# A search over biaxial strain in the (001) plane for a chosen density of Ti3SnO8 (C2/m)

For Ti3SnO8 (C2/m), the question was at which biaxial strain in the (001) plane its density would equal 5.15 g/cm³, to within 0.01 g/cm³. Runs with LDA in VASP 6.6.1 were made to answer it. Runs were possible at -1.2, 0, +1.2 and +2.4 % and at no intermediate or further settings.

The first value obtained, at 0 %, was 5.11 g/cm³. Because stretching a crystal usually lowers its density, and the value obtained so far was too low, the appropriate next setting was −1.2 %. It gave 5.16 g/cm³.

This met the target within the tolerance, which concluded the search. Between the runs, an interpolation gave about −0.96 % as the setting for exactly 5.15 g/cm³.